This search concerns ZnSnO3 (C2/m). We want the strain along [010] under uniaxial stress at which its density is 6.331 g/cm³, within 0.004 g/cm³. All runs use PBEsol in VASP. Pick the setting from this list: -2, -1, 0, +1 and +2 %. Other values cannot be run.

Run 1 is at 0 %. We get 6.284 g/cm³. The value so far is too low. Since stretching a crystal usually lowers its density, we move to -2 %. It gives 6.330 g/cm³. We are close enough to 6.331 g/cm³ now, so we stop. In total we made two runs.